## Which of the films with (001) faces that contain boron has the wanted work function

Which of 8 films with (001) faces that contain boron has a work function of 5.183 eV, within 0.050 eV? The work function is calculated for one candidate at a time. The calculations use PBEsol in GPAW.

Earlier calculations give the mean nearest-neighbour distance of each candidate. The table lists them.

| candidate | crystal structure | film | mean nearest-neighbour distance (Å) |
|---|---|---|---|
| Ta3Nb2B5(001) | – | 8 Å, Nb at the surface | 2.06 |
| YB12(001) | Fm-3m | 3.7 Å | 1.74 |
| Co4BP3(001) | – | 11 Å, B at the surface | 2.12 |
| CoB(001) | Pnma | 7.8 Å | 1.91 |
| AlMoB(001) | Cmcm | 10.8 Å | 2.14 |
| ScB12(001) | Fm-3m | 11.1 Å | 1.74 |
| Ta3Mo2B5(001) | – | 8 Å, Mo at the surface | 2.05 |
| CrB(001) | Cmcm | 5.8 Å | 1.93 |

For films with (001) faces that contain boron, earlier results link two properties. When the mean nearest-neighbour distance is larger, the work function is mostly smaller. The search follows this trend.

Start with AlMoB(001). The calculation gives 4.388 eV. That is too low. So the next crystal should have a smaller mean nearest-neighbour distance. The choice is CrB(001), with a mean nearest-neighbour distance of 1.93 Å. It gives 4.862 eV. Too low. The next candidate needs a smaller mean nearest-neighbour distance. That is CoB(001), at 1.91 Å. Its result is 5.192 eV. This is the crystal we were looking for.